The defect formation energy of 9 point defects in crystals that contain niobium is not yet known. One with 3.67 eV, within 0.20 eV, is wanted. They are calculated one at a time with MACE-MPA-0 in MACE 0.3.16.

The candidates and their maximum shifts of a host atom from earlier calculations are listed in the table.

| candidate | crystal structure | defect | max. shift of a host atom (Å) |
|---|---|---|---|
| TiNbPb2O6 | P4/mmm | O vacancy (next to 2 Nb), cell of 29 atoms | 0.252 |
| TaNbAsP | Imm2 | Ta vacancy, cell of 35 atoms | 0.119 |
| TaNbAl2N4O2 | P1 | N vacancy (site 1 of 4), cell of 29 atoms | 0.181 |
| TaNbCN | P3m1 | O interstitial, cell of 37 atoms | 0.151 |
| Nb6BC3 | Amm2 | C vacancy (next to 1 B), cell of 29 atoms | 0.107 |
| NbW2S6 | – | S vacancy (next to 2 Nb and 1 W), sheet, cell of 26 atoms | 0.144 |
| NbSi2C3 | P3m1 | Si vacancy (site 2 of 2), cell of 23 atoms | 0.355 |
| TaNbAs2 | Imm2 | As vacancy (next to 2 Nb and 4 Ta), −2.4% biaxial strain in the (001) plane, cell of 35 atoms | 0.125 |
| Ta2NbAl12W | Pmmm | W-on-Ta antisite, cell of 32 atoms | 0.047 |

Earlier results for point defects in crystals that contain niobium show that a larger maximum shift of a host atom mostly goes with a higher defect formation energy. This guides the choice among the candidates. The search starts with the Ta vacancy in TaNbAsP, whose defect formation energy is 2.31 eV. This is below the target. A candidate with a larger maximum shift of a host atom is needed, and the N vacancy in TaNbAl2N4O2 (0.181 Å) is chosen. It gives 3.76 eV. This crystal meets the target of 3.67 eV. The search stops here.